Sought is the one among 11 crystals that contain palladium whose Fermi velocity equals 2.99 ×10⁵ m/s within 0.30 ×10⁵ m/s. Each candidate is calculated in turn with PBEsol using SIESTA.

Earlier calculations give the following values of mean nearest-neighbour distance for the candidates.

| candidate | structure | mean nearest-neighbour distance (Å) |
|---|---|---|
| AuPdSn2 | P-3m1 | 2.76 |
| InAgAuPd | F-43m | 2.81 |
| AuPd2Sn | P3m1 | 2.75 |
| NiPd3 | Cu3Au type | 2.68 |
| In2Pd | antifluorite | 2.77 |
| ZnPd3 | Cmmm | 2.69 |
| Pd2Pt | I4/mmm | 2.74 |
| PdO | zinc blende | 2.08 |
| MgPd | CsCl type | 2.73 |
| HfAlPd2 | Heusler | 2.75 |
| NiPdBi2 | P-3m1 | 2.72 |

Among crystals that contain palladium, a larger mean nearest-neighbour distance has mostly gone with a higher Fermi velocity in earlier results, and the search uses this as a guide.

The search begins with In2Pd, which gives 11.68 ×10⁵ m/s.

With the value above the target, PdO is tried next for its smaller mean nearest-neighbour distance of 2.08 Å. The result is 3.07 ×10⁵ m/s.

With this crystal found, the search is complete after two runs.